For Al2RuMo5 (P-4m2), we need the biaxial strain in the (110) plane at which its density comes to 9.08 g/cm³ within 0.02 g/cm³. We find it with PBEsol runs in VASP. The available settings are -1.6, -0.8, 0, +0.8 and +1.6 %, and runs are limited to these.

The first run, at 0 %, gives 8.96 g/cm³. It is known that stretching a crystal usually lowers its density. As the current value is too low, the search moves to -1.6 % and obtains 9.13 g/cm³. The linear estimate from the last two runs is about -1.13 %. At -0.8 %, the nearest setting available, the result is 9.05 g/cm³. Closest to 9.08 g/cm³ is -0.8 %, with 9.05 g/cm³, but it still lies outside the tolerance, as does its neighbour in the pair -1.6 % and -0.8 %. The target lies between their results. Drawing a straight line between them, it would be met at about -1.10 %.

The following table gives each run in turn, from first to last.

| strain (%) | density (g/cm³) |
|---|---|
| 0 | 8.96 |
| -1.6 | 9.13 |
| -0.8 | 9.05 |